Screening crystals of space group R3m for a target maximum zone-centre phonon frequency without LO shift

Which of 10 crystals of space group R3m has a maximum zone-centre phonon frequency without LO shift of 411.3 cm⁻¹, within 20.0 cm⁻¹, is determined by calculating the maximum zone-centre phonon frequency without LO shift of one candidate at a time with PBEsol in the unnamed code.

For each candidate, the bulk modulus from earlier calculations is given in the following table.

```
candidate    bulk modulus (GPa)
Mg2Zn3SeS4                 66.0
InBPN                     136.1
ZnGaIn3CdO8               148.9
ScZnInO4                  155.8
Ga2In5N7                  144.8
ScZnAsSe                   57.0
NbRuCN                    270.2
ZrTaNbVC4                 299.8
GaMo2C                    213.7
WSiC2                     233.6
```

Earlier results show that for crystals of space group R3m the maximum zone-centre phonon frequency without LO shift is mostly higher when the bulk modulus is higher. The choice of candidates follows this trend.

The first calculation, for WSiC2, gives 780.6 cm⁻¹.

With the value too high, the next choice is Mg2Zn3SeS4, whose bulk modulus of 66.0 GPa is lower. The calculation gives 399.4 cm⁻¹.

Mg2Zn3SeS4 meets the target with 399.4 cm⁻¹, after two runs.